Finding the biaxial strain in the (001) plane that sets the maximum zone-centre phonon frequency without LO shift of YPbPS (P4/mmm)

This search looks for the biaxial strain in the (001) plane at which YPbPS (P4/mmm) has a maximum zone-centre phonon frequency without LO shift of 245.89 cm⁻¹, within 4.00 cm⁻¹. Each run uses PBE in Quantum ESPRESSO. Runs are available only at -4.5, -3, -1.5 and 0 %.

The first run, at 0 %, gives 197.60 cm⁻¹.
The starting setting was the most extreme one available. Its value fell short of the target. Settings on the far side do not exist, so the search moved the other way. With -1.5 %, the value is 218.96 cm⁻¹.
A straight line through the last two results meets the target near -3.4 %. The run at -3 % gives 245.30 cm⁻¹.
No further runs are needed. The tolerance is met.

Below is a table of all runs from this description, listed in order of execution.

```
strain (%)  max. phonon at Γ, no LO shift (cm⁻¹)
0                                         197.60
-1.5                                      218.96
-3                                        245.30
```